Target: an ionisation energy of 5.95 eV for ZrHfSe4 (single layer), with a tolerance of 0.01 eV. We vary the biaxial strain in its plane and calculate each case with rSCAN in GPAW 26.7.0. We used structures already relaxed with PBEsol and did not relax them again. Only 0, +1, +2 and +3 % are possible settings for a run here.

The first run, at 0 %, gives 5.84 eV. The first run used a setting at the end of the range. Its result was too low. Only settings on one side remain. The next run uses +2 %. It gives 6.04 eV. Drawing a line through the last two points puts the target near +1.1 %. We take +1 %, the closest option, and get 5.95 eV. That is inside the tolerance. No further runs are needed.